## A crystal with a set elastic constant C11 among crystals that contain yttrium

Goal: find among 11 crystals that contain yttrium one with an elastic constant C11 of 381.81 GPa within 10.00 GPa. Candidates are calculated one after another using PBEsol in VASP.

For each candidate, the volume per atom is already known from earlier calculations. The values are:

```
candidate    structure  volume per atom (Å³)
CsYTe2            R-3m                37.886
YSc2N3           P-3m1                12.203
YGa2N3           I-4m2                13.328
YV2InO8            I-4                11.283
YGa3N4           P-43m                12.857
Y2O3              R-3c                14.273
LaYAl2O6        P4/mmm                10.332
YCu2Sn         Heusler                17.458
YNi2       cubic Laves                14.709
YInO3              R3c                13.513
YPS4               I-4                22.059
```

For crystals that contain yttrium, earlier results link volume per atom and elastic constant C11. A larger volume per atom mostly means a lower elastic constant C11. The next candidate is chosen on that basis.

Starting candidate: CsYTe2, with 51.10 GPa.

That is too low. Next comes a crystal with a smaller volume per atom: Y2O3, at 14.273 Å³. It gives 269.88 GPa.

The result is below the target. LaYAl2O6 has a smaller volume per atom (10.332 Å³) and is tried next. It gives 377.43 GPa.

This is the crystal the search was for. The search ends.